Task: find the strain along [001] under uniaxial stress at which Mg3Cu5 (C222) has a mean nearest-neighbour distance of 2.598 Å, within 0.003 Å. The runs use PBEsol in VASP. We can run the calculation at -2, -1, 0, +1 and +2 % only.

The calculation at 0 % comes first. It gives 2.612 Å. The result is too high. Recall that stretching a crystal usually moves its atoms apart. We therefore try -2 % and get 2.579 Å. The last two runs give a straight line. It reaches the target at about -0.8 %. We run at -1 %, the nearest setting, and get 2.599 Å. This is within the tolerance. The search ends.